Finding the biaxial strain in the (10-10) plane for a set minimum optical phonon frequency in Na2BrCl (R-3m)

Runs with PBE in VASP 6.6.1 determine the biaxial strain in the (10-10) plane at which Na2BrCl (R-3m) has a minimum optical phonon frequency of 77 cm⁻¹, within 1 cm⁻¹. Runs are possible at -1, 0, +1 and +2 % only.

A first run at 0 % returns 86 cm⁻¹.

Too high so far. Since one run cannot show the direction, the search tries +1 % next, which gives 82 cm⁻¹.

The last two runs, joined by a straight line, point to about +2.2 %. The search takes +2 %, the nearest available, and obtains 77 cm⁻¹.

This meets the target of 77 cm⁻¹ within the tolerance, so no further run follows.